Tuning the minimum direct gap of AlN (wurtzite) by biaxial strain in the (0001) plane

Goal: a minimum direct gap of 5.650 eV for AlN (wurtzite), within 0.020 eV, set by biaxial strain in the (0001) plane. All runs are HSE06@PBE calculations in GPAW 26.7.0. All structures had been relaxed with PBEsol before these calculations. Calculations can be set up at -0.5, 0, +0.5 and +1 % and at no other settings.

The first run, at 0 %, gives 5.539 eV. Below target, direction unknown. Next run at +1 %: 5.319 eV. A linear estimate from the last two runs puts the target at about -0.50 %. The run at -0.5 %, the closest setting, gives 5.649 eV. This is close enough to 5.650 eV. The search is complete.